**Which of the point defects in crystals that contain sulfur has the wanted change in volume per atom**

Target: a change in volume per atom of 2.822 %, within 0.100 %. Candidates: 12 point defects in crystals that contain sulfur. Each is calculated in turn with PBEsol in the unnamed code.

Distance to the site's neighbours for each candidate, from earlier calculations:

```
candidate    crystal structure                      defect  mean distance to neighbours (Å)
NbPS4                      I-4  Mo-doped, cell of 48 atoms                             2.26
AlCu2BS4                   I-4  Sn-doped, cell of 32 atoms                             2.54
CdAg2SnSeS3                 Cm  Zn-doped, cell of 32 atoms                             2.38
In2Ag2Se3S                  C2  Sb-doped, cell of 32 atoms                             2.72
Rh3Pb2S2                  R-3m  Sb-doped, cell of 28 atoms                             2.70
Mg2ZnCd2S5                Imm2  Te-doped, cell of 30 atoms                             2.73
GaCuS2                   I-42d                      10% Hg                             2.50
Zn5HgSeS5                 P3m1  Cl-doped, cell of 48 atoms                             2.55
ZnCd5Te5S                 P3m1  In-doped, cell of 36 atoms                             2.79
Cu2GeTeS2                 Imm2   P-doped, cell of 30 atoms                             2.24
Mg2InCuS4                I-42m  Cl-doped, cell of 32 atoms                             2.66
AlAgHg2S4                I-42m  Pb-doped, cell of 40 atoms                             2.82
```

The choice follows a trend seen in earlier results for point defects in crystals that contain sulfur. There, a larger distance to the site's neighbours mostly means a larger change in volume per atom.

1. Starting with Cl-doped Zn5HgSeS5 gives a change in volume per atom of 1.433 %.
2. Too low, so the search moves to a larger distance to the site's neighbours. In-doped ZnCd5Te5S has 2.79 Å and gives 0.862 %.
3. In-doped ZnCd5Te5S goes against the rule of thumb. Its result is further from the target. The distance to the site's neighbours alone does not decide. The search continues. To bring the value up, we pick a crystal with a larger distance to the site's neighbours: Pb-doped AlAgHg2S4, at 2.82 Å. This gives 2.772 %.

That matches 2.822 %. Search done after three runs.